Among 9 crystals that contain selenium, I look for one whose formation energy is -1.354 eV/atom within 0.020 eV/atom. Each candidate gets its own SevenNet-0 calculation in SevenNet. For every candidate, the mean atomic mass is known in advance and given below.

| candidate | mean atomic mass (u) |
|---|---|
| TiSe2 (I4_1/amd) | 68.60 |
| Cd2Sn2TeSe3 (P4/mmm) | 103.34 |
| CaSe3 (Pmm2) | 69.25 |
| Pb2SeS (Pmm2) | 131.36 |
| Sc2BiSbTe4Se2 (Pm) | 108.90 |
| Al3AuAs2Se2 (P-4m2) | 73.21 |
| Sc2TeSe2 (I-4m2) | 75.09 |
| HfSnSe4 (R-3m) | 102.18 |
| Ag2Au2TeSe (Amm2) | 136.04 |

For crystals that contain selenium, earlier results link a higher mean atomic mass to a higher formation energy in most cases. I pick candidates with this in mind.

The search begins with Pb2SeS. Its formation energy is -0.549 eV/atom. Too high, so I move to a lower mean atomic mass and pick Sc2TeSe2 (75.09 u). The result is -1.360 eV/atom. That matches the target of -1.354 eV/atom within the tolerance, and I stop after two runs.